Control of the pressure to set the volume per atom of YTlAu2 (Heusler)

Objective: the pressure at which YTlAu2 (Heusler) has a volume per atom of 21.60 Å³, to within 0.02 Å³. Method: r2SCAN as implemented in VASP. Calculations are available only at the following settings: 0, 0.5, 1 and 1.5 GPa.

The search starts at 0 GPa, giving 21.85 Å³. The result so far is too high. Given that pressure lowers the volume per atom, 1 GPa is chosen next and yields 21.59 Å³. As this is within tolerance of the target value, no further runs are needed. Interpolation between runs gives exactly 21.60 Å³ at about 0.962 GPa.